The target is a lattice parameter c of 4.7530 Å (within 0.0100 Å) for Au2P3 (C2/m). Calculations with PET-OMat-S in UPET locate the required share of P replaced by As. We considered exclusively the values 0, 16.7, 66.7, 83.3 and 100 %.

Initially, at 100 %, the value is 5.0534 Å. An initial calculation at the limit of the range gave a value above the target. Only settings in one direction are therefore left, and 83.3 % follows with 4.9939 Å. From a straight line through the two latest results, the target lies near 16 %. We use 16.7 %, the closest setting, and obtain 4.8535 Å. Since the previous step did not go far enough, 0 % is tried and returns 4.7541 Å. The result agrees with the target of 4.7530 Å within the tolerance, and the search is complete.